BaLiF3 (cubic perovskite): finding the right shear strain between [110] and [001] for a target band gap

Task: tune the shear strain between [110] and [001] until BaLiF3 (cubic perovskite) has a band gap of 6.700 eV, within 0.005 eV. All runs are optB88-vdW in SIESTA. The available settings are limited to 0, +1.5, +3 and +4.5 %, and the answer must be sought among these.

Starting point 0 %, result 6.772 eV.

Since the first run already used an extreme setting and its value was too high, the search can only move one way. +3 % is next and gives 6.702 eV.

That matches 6.700 eV within the tolerance. Search finished.